This search looked for the pressure that gave GaAlAs2 (P3m1) a density of 4.539 g/cm³, within 0.006 g/cm³. The density was calculated with PBE+D3(BJ), using GPAW 26.7.0. The only settings at which runs could be carried out were 0, 0.5, 1, 1.5 and 2 GPa.

A first run was made at 0 GPa. It gave 4.452 g/cm³. At this point the value was too low. From physics, pressure raises the density. Following this, 1 GPa was run next and gave 4.513 g/cm³.

A linear estimate from the last two runs put the target at about 1.43 GPa. The closest setting available was 1.5 GPa, and the run there gave 4.542 g/cm³. This result was close enough to the target of 4.539 g/cm³, and the search was stopped after three runs.